Among 10 films that contain oxygen, the aim is an ionisation energy of 6.79 eV within 0.10 eV. Candidates are calculated one after another with r2SCAN in VASP 6.6.1. Geometries come from an earlier relaxation with PBEsol.

The table below lists the band gap of each candidate, taken from earlier calculations.

```
candidate        crystal structure                    film  band gap (eV)
AlIn2Cu3O6(100)                  –  14 Å, O at the surface            0.4
CaSO4(110)                   F-43m                   9.0 Å            4.9
AlNO4(100)                    P2_1                  11.6 Å            2.4
TaNbO5(010)                 P2_1/m                   7.7 Å            2.8
Y2TeO2(100)                 I4/mmm                   3.9 Å            1.6
Al2O3(11-20)                  R-3c                   4.8 Å            3.6
Ca3Mo3S4O8(001)                  –   8 Å, S at the surface            1.9
Y2Si3N4O3(100)             P-42_1m                   7.6 Å            1.8
MgTa2O6(001)              P4_2/mnm                  18.4 Å            3.2
LaYO3(010)                  P2_1/m                   5.6 Å            3.0
```

Guiding the choice is a trend seen in earlier results for films that contain oxygen: a larger band gap mostly goes with a higher ionisation energy.

The first candidate is Al2O3(11-20), with an ionisation energy of 7.00 eV. Since the result is too high, the next candidate has a smaller band gap. MgTa2O6(001), with 3.2 eV, gives 7.78 eV. For MgTa2O6(001), the value moved the wrong way despite the band gap, which shows that the band gap does not decide everything. The search continues from here. For AlNO4(100), chosen for its smaller band gap of 2.4 eV after a result that was too high, the calculation gives 7.72 eV. This is too high, so a crystal with a smaller band gap comes next: Y2Si3N4O3(100), whose band gap is 1.8 eV. It gives 4.54 eV. A straight line through the last two results puts the target at a band gap of about 2.2 eV. Of the candidates left, Ca3Mo3S4O8(001) comes nearest (1.9 eV), and it gives 6.78 eV. That is close enough to 6.79 eV, so the search stops after five runs.